Among 16 crystals that contain oxygen, the task is to find one with a density of 6.922 g/cm³, within 0.200 g/cm³. The density is calculated with PBEsol+D3(BJ) in SIESTA, one candidate at a time.

The known mean atomic mass of all candidates is listed below.

```
candidate,structure,mean atomic mass (u)
ZnSiO3,R-3,28
AlInO3,R3c,38
Na7LiO4,P-43m,19
Ag4SO,P-43m,80
NaLi3O2,Pn-3m,13
ZnO,wurtzite,41
Al2O3,R3m,20
Ca3As2O8,R-3m,31
SiO2,P6_222,20
Na5Li3O4,P-43m,17
MgZnO2,Pmn2_1,30
SiGe2PbN4O2,P1,47
ZnGeO3,R-3,37
SbO2,C2/c,51
Mg3ZnO4,Pm-3m,25
Zn2Al2O5,P6_3/mmc,29
```

Among crystals that contain oxygen, a higher mean atomic mass has mostly gone together with a higher density in earlier results, and the search uses this to choose the next candidate.

We start with ZnO, which gives 5.829 g/cm³. That is too low. A candidate with a higher mean atomic mass is needed, so SbO2 (51 u) comes next and gives 6.803 g/cm³. This meets the target: SbO2 gives 6.803 g/cm³. In total, two runs were needed.